# Adjusting pressure to reach a given mean nearest-neighbour distance in Zn3AsP (Cmme)

Task: find the pressure at which the mean nearest-neighbour distance of Zn3AsP (Cmme) reaches 2.381 Å, within 0.006 Å. Calculations with PET-OMAD-S in UPET answer this. Calculations can be set up at 0, 4, 8 and 16 GPa and at no other settings.

The search begins at 0 GPa, with a result of 2.454 Å. The current value is too high, and pressure usually brings the atoms closer together. The search therefore moves to 4 GPa. The result there is 2.415 Å. A linear estimate from the last two runs puts the target at about 7.5 GPa. The run at 8 GPa, the closest setting, gives 2.382 Å. That meets the target within the tolerance. The search stops here after three runs.